## Ionisation energy among single layers

To find which of 8 single layers came to an ionisation energy of 4.92 eV, within 0.06 eV, candidates were calculated singly in PySCF 2.15.1 with PBE. All crystals were taken in structures that had already been relaxed with rev-vdW-DF2. Values of band gap from earlier calculations were available for all candidates and are given below.

| candidate | band gap (eV) |
|---|---|
| GeSe | 1.1 |
| WTe2 | 1.1 |
| SnSb2Te4 | 0.6 |
| WSe2 | 1.7 |
| PbBr2 | 2.8 |
| SnSe | 0.9 |
| GeS | 1.7 |
| BN | 4.7 |

Among single layers, a larger band gap had mostly gone with a higher ionisation energy in earlier results. The choice was guided by this.

The search began with BN, which gave 5.92 eV. Since the value exceeded the target, the next candidate was PbBr2, with a smaller band gap of 2.8 eV. Its result was 7.19 eV. Contrary to the rule of thumb, PbBr2 gave a value further from the target. The band gap alone did not decide the outcome. A candidate with a smaller band gap was needed because the result was too high. SnSb2Te4, with 0.6 eV, gave 4.89 eV. This crystal matched the target of 4.92 eV, and the search was ended after three runs.